We search 10 sheets that contain antimony for an interlayer binding energy of 0.372 J/m², within 0.008 J/m², and calculate the interlayer binding energy for one candidate at a time with PBE+D3(BJ) in VASP. Earlier calculations supply the layer spacing for all candidates, and I list them here.

```
candidate	form	layer spacing (Å)
ScSbTe2Se	turned 180°, Se over a deeper Te	9.9621
Sb2Se3	parallel, Se over a deeper Se	9.4063
GaSbSe2S	parallel, Se over S	9.8811
InSbTeSe2	turned 180°, Te over Se	10.3610
NbSbC2	turned 180°, Sb over Nb	6.1044
ScSbTeSe2	parallel, Te over a deeper Se	9.6254
Sb2TeSe2	parallel, Se over Te	10.5884
SbAsTeSe2	turned 180°, Se over Se	10.4588
BiSbS3	turned 180°, S over Bi	9.2245
InSbTe3	turned 180°, Te over a deeper Te	9.9129
```

Earlier results show a trend for sheets that contain antimony. When their layer spacing is larger, their interlayer binding energy is mostly lower, so I let this guide the choice.

Our first calculation treats ScSbTeSe2 and gives an interlayer binding energy of 0.424 J/m². To bring the result down, we look for a crystal with a larger layer spacing. ScSbTe2Se, at 9.9621 Å, gives 0.387 J/m². With the result above the target, we turn to a larger layer spacing. The candidate SbAsTeSe2 has a layer spacing of 10.4588 Å and gives 0.236 J/m². Because the result is too low, we move to a smaller layer spacing and choose InSbTeSe2 (10.3610 Å). Its result is 0.254 J/m². For the target of 0.372 J/m², the rule and the results so far narrow the layer spacing to the range between 9.9621 Å and 10.3610 Å. None of the remaining candidates lies in that range, so the search finds no crystal. ScSbTe2Se's value of 0.387 J/m² is the closest I obtain.